Setting the mean nearest-neighbour distance of CdTe (zinc blende) by means of the share of Te replaced by Se

At what share of Te replaced by Se does the mean nearest-neighbour distance of CdTe (zinc blende) come to 2.68 Å, within 0.01 Å? Calculations with BLYP+D3(BJ)+SOC in the unnamed plane-wave code provide the answer. Only a fixed set of settings could be run, namely 0, 25, 50, 75 and 100 %.

I began at 50 %, which gave 2.70 Å. Too high a value and no indication of direction led to a second run, at 0 %, which yielded 2.82 Å. Reversing direction, I calculated at 75 % and obtained 2.68 Å. The result meets the target of 2.68 Å within the tolerance, which ended the search after three runs.